### Cu (hcp): pressure required for a given density

At which pressure does the density of Cu (hcp) come to 9.08 g/cm³, within 0.02 g/cm³? This is determined by calculations with PBE in SIESTA 5.4.2. No settings other than 0, 3, 6 and 9 GPa can be run.

At 0 GPa, the first calculation yields 8.93 g/cm³. The result so far is too low, and pressure raises the density. On that basis the search continues with 6 GPa, which returns 9.23 g/cm³. By a linear estimate the target lies at about 3.0 GPa. The nearest setting, 3 GPa, is run next and gives 9.08 g/cm³. The search ends here, since the result is close enough to the target. Total: three runs.